This section determines the share of S replaced by Te at which the density of NbAg3S4 (P-43m) reaches 4.1 g/cm³, within 0.1 g/cm³, using r2SCAN calculations in VASP. Runs can be carried out at 0, 25, 50 and 75 %, and at no other setting.

Starting at 25 %, the calculation returns 4.7 g/cm³. As the value exceeds the target and the direction of change is not yet known, a further run at 50 % is made. It yields 5.1 g/cm³.

Reversing the direction of the last step, the next run at 0 % gives 4.1 g/cm³. The result therefore matches the target of 4.1 g/cm³ within the tolerance, and no further runs are needed.